**Screening crystals that contain nitrogen for a given density**

Which of 10 crystals that contain nitrogen has a density of 5.0 g/cm³, within 0.4 g/cm³? The density is calculated for one candidate at a time with MACE-MPA-0 in MACE.

The table below gives the known mean atomic mass of every candidate.

```
candidate   structure  mean atomic mass (u)
Ta2W3N5            Cm                  98.3
Al5InN6          P31m                  27.8
HfTi2Nb3N6       C2/m                  53.1
Sc8AlInN10        P-1                  32.1
HfTa3N4        P4/mmm                  97.2
YAl2InN4         P3m1                  39.2
WMoN2            R-3m                  77.0
TaCr4CN4         P3m1                  45.7
Zr2CN            Pmmm                  52.1
TaNb3N4          R-3m                  64.5
```

For crystals that contain nitrogen, previous calculations show a trend: the mean atomic mass and the density mostly rise together. A higher mean atomic mass therefore suggests a higher density.

We begin with Al5InN6. Its density comes out as 4.0 g/cm³.

This is too low, so a crystal with a higher mean atomic mass is next: Sc8AlInN10, with 32.1 u. It gives 4.7 g/cm³.

Sc8AlInN10 reaches 4.7 g/cm³, which meets the target of 5.0 g/cm³. This took two runs in total.